Among 10 crystals of space group P-6m2 that contain indium, we look for one whose elastic constant C33 comes to 189 GPa, allowing 4 GPa. The elastic constant C33 is obtained with PET-OMAD-S in UPET, candidate by candidate.

The table that follows lists the formation energy of each candidate, taken from earlier calculations.

| candidate | formation energy (eV/atom) |
|---|---|
| InCuAg2 | 0.1330 |
| InCuPd2 | -0.1402 |
| Zr4AlIn | -0.3261 |
| Zr4AlInN2 | -1.2318 |
| Al3InAg4 | -0.0349 |
| Ti4AlInC2 | -0.7575 |
| InCuAu2 | 0.0358 |
| In2Bi3Sb | 0.1016 |
| In2Ag3Au3 | -0.1036 |
| InAg3Au3Sn | -0.0811 |

In the search that follows, one guide is the trend seen earlier for crystals of space group P-6m2 that contain indium: where the formation energy is higher, the elastic constant C33 is mostly lower.

The first candidate is In2Ag3Au3, whose elastic constant C33 comes out at 158 GPa. Since the value falls short of the target, the search moves to Zr4AlIn, whose formation energy of -0.3261 eV/atom is lower. Its result is 191 GPa. The calculation for Zr4AlIn gives 191 GPa, which meets the target. In all, two runs were needed.